Memo: which of the films with (11-20) faces meets the wanted surface energy

The question is which of 16 films with (11-20) faces has a surface energy of 0.959 J/m², within 0.100 J/m². I calculate the surface energy with PET-MAD-S 1.6 in UPET, one candidate at a time.

Earlier calculations give the mean nearest-neighbour distance for each candidate, as follows.

```
candidate         crystal structure   film  mean nearest-neighbour distance (Å)
Al3AsP2(11-20)                 P3m1  9.8 Å                               2.3568
In2SbAs(11-20)                  R3m  4.5 Å                               2.6496
Ti2N(11-20)                    R-3m  6.0 Å                               1.9897
CdHgSeS(11-20)                 P3m1  8.5 Å                               2.5253
InCuSeS(11-20)                  R3m  8.0 Å                               2.3531
Zr2TaSiC4(11-20)               P3m1  6.8 Å                               1.9886
GaAgBrN(11-20)                  R3m  6.7 Å                               2.1168
Ga3In2As5(11-20)                R3m  6.2 Å                               2.4985
Sb(11-20)                      R-3m  6.6 Å                               2.7973
VGe2Sb(11-20)                   R3m  5.5 Å                               2.5165
SnPbTeSe(11-20)                 R3m  4.5 Å                               2.8327
ZrHf3N4(11-20)                 R-3m  8.0 Å                               2.1835
GaAlSb2(11-20)                  R3m  8.7 Å                               2.6498
Ca2N(11-20)                    R-3m  5.4 Å                               2.2268
MgHgTeSe(11-20)                P3m1  4.4 Å                               2.5932
ZnSnAs2(11-20)                 P3m1  6.3 Å                               2.4900
```

Earlier results for films with (11-20) faces show that those with a larger mean nearest-neighbour distance mostly have a lower surface energy. This relation guides the choice among the candidates.

For Ti2N(11-20), the first candidate, I get 3.043 J/m². That is too high, so the next candidate should have a larger mean nearest-neighbour distance. I chose MgHgTeSe(11-20), whose mean nearest-neighbour distance is 2.5932 Å. It gives 0.230 J/m². The straight line through the last two results meets the target near a mean nearest-neighbour distance of 2.4368 Å, so I ran ZnSnAs2(11-20), whose mean nearest-neighbour distance of 2.4900 Å is the closest left. It gives 0.610 J/m². A straight line through the last two results puts the target at a mean nearest-neighbour distance of about 2.3952 Å. Of the remaining candidates, Al3AsP2(11-20) comes nearest (2.3568 Å), and it gives 0.929 J/m². That is within tolerance of the target, so this is the crystal the search was for.